The task: find the biaxial strain in its plane that gives RhO2 (single layer) a film height of 1.850 Å, within 0.009 Å. We calculate with PET-OMat-S in UPET. Only a fixed set of settings is available: -2, -1, 0, +1 and +2 %.

The first run, at -2 %, gives 1.921 Å. The first run used a setting at one end of the range and gave a value that is too high. Only settings on one side remain. The next run therefore uses 0 %, which gives 1.834 Å.

The target falls between the runs at -2 % and 0 %. We test -1 % in between. The result is 1.877 Å. Two neighbouring settings, -1 % and 0 %, enclose the target of 1.850 Å. Still, both results miss the tolerance, and no setting lies between them. We take 0 % as the closest, at 1.834 Å. The straight-line estimate for the target is about -0.4 %.